**Searching crystals of the NiAs type that contain arsenic for a wanted lattice parameter c**

Among 8 crystals of the NiAs type that contain arsenic, we looked for one with a lattice parameter c of 6.01 Å, within 0.04 Å. The lattice parameter c was calculated with PBE in VASP 6.6.1, candidate by candidate.

The mean atomic mass did not need calculating. It was known for all candidates, as follows.

```
candidate	mean atomic mass (u)
TaAs	127.9
AlAs	51.0
NbAs	83.9
ZrAs	83.1
MoAs	85.4
InAs	94.9
VAs	62.9
BAs	42.9
```

We relied on a trend seen in crystals of the NiAs type that contain arsenic. Where the mean atomic mass was higher, the lattice parameter c was mostly larger too. The next candidate was picked on that basis. The first candidate was MoAs. Its lattice parameter c came out as 6.76 Å. That was too high. So a crystal with a lower mean atomic mass came next: AlAs, with 51.0 u. It gave 5.98 Å. The crystal matched the target. We stopped here.